For ZrAg (P4/nmm), we search for the strain along [110] under uniaxial stress at which the mean nearest-neighbour distance equals 2.8413 Å within 0.0008 Å. All runs use LDA in SIESTA. Only 0, +1.2, +2.4 and +3.6 % are available as settings for the runs.

At 0 %, the first calculation yields 2.8528 Å. The run at the extreme setting returns a value above the target. This leaves settings on one side only, and the next candidate there is +1.2 %. It yields 2.8469 Å. A linear estimate puts the target at about +2.3 %. The closest available setting is +2.4 %, which yields 2.8415 Å. We accept this result, since it falls within the tolerance around the target 2.8413 Å. The search ends after three runs.